The question was at which strain along [100] under uniaxial stress the transverse strain of Al5As3P2 (I-4m2) would reach -0.41 %, within 0.06 %, and we answered it with GFN1-xTB calculations in tblite. Only the settings -2, -1, +1 and +2 % are admissible for the calculations.

To begin with we ran at +2 %, and the result was -0.58 %. Since a crystal that is stretched in one direction usually shrinks across it, and our value was too low, we went to -1 % next. It came out at 0.28 %. From the last two runs, a linear estimate gave about +1.4 %. We could not run exactly there, so we took +1 % and got -0.29 %. No available setting gave a result within the tolerance of the target. The two neighbours +1 % and +2 % straddled -0.41 %, and +1 % was the closer of them, with -0.29 %. A straight line through both results crossed the target near +1.4 %.